The aim was a maximum zone-centre phonon frequency without LO shift of 416 cm⁻¹ for Al2Cu2TeS3 (C2), with a tolerance of 1 cm⁻¹, reached by varying the biaxial strain in the (100) plane. All runs were done in the unnamed code at the r2SCAN level. Runs were available for 0, +0.75, +1.5 and +2.25 %, and only for these.

At 0 %, the starting point, the result was 426 cm⁻¹. Next came +1.5 %, which gave 420 cm⁻¹. It was chosen because the first run, made at an extreme setting, had given a value that was too high, leaving settings on one side only. The straight line through the last two points crossed the target at about +2.50 %. At +2.25 %, the nearest setting, the result was 417 cm⁻¹. The search ended here, since the result was within the tolerance.